We searched among 12 crystals that contain aluminium for one with a heat capacity at 300 K of 18.9 J/(K·mol of atoms), within 0.2 J/(K·mol of atoms), calculating the heat capacity at 300 K with PET-OMAD-S in UPET for one candidate at a time.

For all candidates, the mean atomic mass is available in advance and is summarized below.

| candidate | structure | mean atomic mass (u) |
|---|---|---|
| Al2BAs3 | P3m1 | 48.3 |
| AlInCdSe4 | I-4 | 81.4 |
| AlIn2N3 | P-3m1 | 49.8 |
| AlAgTe2 | I-42d | 97.5 |
| AlB2 | P6/mmm | 16.2 |
| AlGa2SbP2 | P3m1 | 58.4 |
| Al2CuAgS4 | I-4 | 44.2 |
| ScAlGaN3 | P3m1 | 30.6 |
| Al2GaSbAs2 | I-4m2 | 65.9 |
| Al3SbAs2 | I-4m2 | 58.8 |
| AlBiO3 | R3c | 56.8 |
| Ga3AlAs4 | R3m | 67.0 |

For crystals that contain aluminium, a higher mean atomic mass has mostly been found alongside a higher heat capacity at 300 K in earlier results, which informed the order in which candidates were examined.

For the first candidate, AlIn2N3, we obtain a heat capacity at 300 K of 20.7 J/(K·mol of atoms). As the value lies above the target, the search continued with ScAlGaN3, which has a lower mean atomic mass of 30.6 u and gives 18.9 J/(K·mol of atoms). The crystal thus meets the target of 18.9 J/(K·mol of atoms) within the tolerance and is the one the search was aimed at.